## Searching crystals of space group Cm for a target effective hole mass

Which of 11 crystals of space group Cm reaches an effective hole mass of 1.69 mₑ, to within 0.08 mₑ? Candidates are calculated in turn with r2SCAN in the unnamed code. The table below lists the band gap of every candidate, taken from earlier calculations.

| candidate | band gap (eV) |
|---|---|
| Sr2Mg3CdBi2Sb2 | 1.035 |
| ThZrTiO6 | 3.691 |
| AlIn2AsP2 | 1.384 |
| SiGe2Sn3N8 | 1.127 |
| Al6Sb3As2P | 1.060 |
| Mg2AlGa3O8 | 3.633 |
| AlGaInSb3 | 0.688 |
| Mg2Al3GaO8 | 4.849 |
| Pb4TeSO10 | 2.113 |
| GaIn2AsP2 | 0.842 |
| Si2GeSn3N8 | 1.605 |

Among crystals of space group Cm, a larger band gap mostly goes with a larger effective hole mass, according to earlier results. The search uses this trend to pick the next candidate.

The search opens with AlGaInSb3, at 0.11 mₑ. A value that is too low calls for a larger band gap, so Mg2AlGa3O8, whose band gap is 3.633 eV, is calculated next, giving 2.20 mₑ. A value that is too high calls for a smaller band gap, so Pb4TeSO10, whose band gap is 2.113 eV, is calculated next, giving 1.73 mₑ. The search therefore ends here, with this crystal as the one sought.